**Picking one of the crystals of three elements by its volume per atom**

Here we ask which of 11 crystals of three elements comes within 0.60 Å³ of a volume per atom of 15.46 Å³. Calculations with SevenNet-l3i5+D3(BJ) in SevenNet 0.13.0 are run for one candidate after another.

The mean atomic mass of the candidates is already available and is listed here.

```
candidate  structure  mean atomic mass (u)
MgCd7O8          R3m                    59
Sr3SiO          Pnma                    61
SiGeO4          P2_1                    27
ZrHf3S8         P2/m                    74
AlIn2As3        P3m1                    80
Mg3ZnO4        Pm-3m                    25
ZnHgSe2       P6_3mc                   106
ScIn3N4         P3m1                    56
GePbO4          Cmmm                    57
CaSnO3        I4/mcm                    41
GaInAs2        P-4m2                    84
```

Earlier results show that, for crystals of three elements, the volume per atom is mostly larger where the mean atomic mass is higher. This is the rule we use to pick candidates.

The search opens with GaInAs2, whose calculated volume per atom is 25.71 Å³. We are too high, which points to a crystal with a lower mean atomic mass. With 41 u, CaSnO3 fits, and it gives 12.75 Å³. A linear estimate from the last two results suggests a mean atomic mass of roughly 50 u. ScIn3N4, with 56 u, is the nearest candidate left, and its result is 15.34 Å³. With that, this crystal meets the target of 15.46 Å³, and no further candidates need checking.